Target: an elastic constant C11 of 301.9 GPa, give or take 10.0 GPa. Candidates: 9 crystals of space group Pa-3. Method: PET-OMat-S in UPET, one crystal per run. Earlier calculations give the volume per atom for each candidate, as follows.

\begin{tabular}{lr}
\hline
candidate & volume per atom (Å³) \\
\hline
RuO2 & 9.7 \\
NiP2 & 13.5 \\
RuTe2 & 22.4 \\
RuSe2 & 18.0 \\
PdP2 & 15.9 \\
AlSb & 27.5 \\
RuS2 & 15.0 \\
GaP & 19.2 \\
InAs & 27.0 \\
\hline
\end{tabular}

For crystals of space group Pa-3, earlier results point one way: a larger volume per atom mostly comes with a lower elastic constant C11. The choice of candidate follows this. The first run, for GaP, gives 142.4 GPa. The value falls short. A smaller volume per atom should help, so NiP2, at 13.5 Å³. It gives 308.4 GPa. That fits, so the search stops with this crystal after two runs.